Which of 12 crystals of space group Ama2 has a density of 6.109 g/cm³, within 0.100 g/cm³? We calculate the density for one candidate at a time with r2SCAN in VASP.

The following table gives the mean atomic mass of the candidates, known before the search.

| candidate | mean atomic mass (u) |
|---|---|
| CdCu2GeTe4 | 103 |
| BaMgS2O7 | 31 |
| Zn2SiSnAs4 | 72 |
| Ag2GePbSe4 | 101 |
| ZnSnAs2 | 83 |
| Ag2GePbO4 | 70 |
| ZnIn2S4 | 60 |
| Ag2GePbS4 | 78 |
| Ag2GePbTe4 | 126 |
| CdAg2SnSe4 | 95 |
| In2CdS4 | 67 |
| CuAgHgGeS4 | 72 |

Among crystals of space group Ama2, a higher mean atomic mass mostly goes with a higher density, according to earlier results. The search uses this to choose among the candidates.

We start with Zn2SiSnAs4, which gives 5.093 g/cm³. To bring the result up toward the target, we choose a higher mean atomic mass: CdAg2SnSe4 with 95 u, giving 5.590 g/cm³. Joining the last two results by a straight line gives a mean atomic mass of roughly 119 u. We take Ag2GePbTe4 (126 u), the nearest candidate left, and obtain 6.582 g/cm³. The last two results suggest, by a linear estimate, a mean atomic mass of about 111 u, so the next candidate is CdCu2GeTe4 (103 u). Its result is 5.889 g/cm³. No untried candidate has mean atomic mass between 103 u and 126 u, which is where the results and the search rule place the wanted crystal. The search therefore ends here. The closest value comes from CdCu2GeTe4, with 5.889 g/cm³.